# Setting the transverse speed of sound of NbP (I4_1md) by adjustment of the share of Nb replaced by Ta

We seek the share of Nb replaced by Ta at which NbP (I4_1md) attains a transverse speed of sound of 3.507 km/s, within 0.040 km/s, using PBEsol calculations in VASP 6.6.1. Calculations are, however, available only at 0, 25, 50, 75 and 100 %, so the answer must be drawn from these settings alone.

We begin at 50 %, which gives 3.700 km/s. The result lies above the target, but one run cannot indicate the direction to move. A second run at 0 % gives 4.224 km/s. A linear estimate from the last two points places the target near 68 %, so the next run is at 75 %, the closest setting available. It gives 3.509 km/s. As this is within the tolerance of the target, the search is complete, having required three runs in all.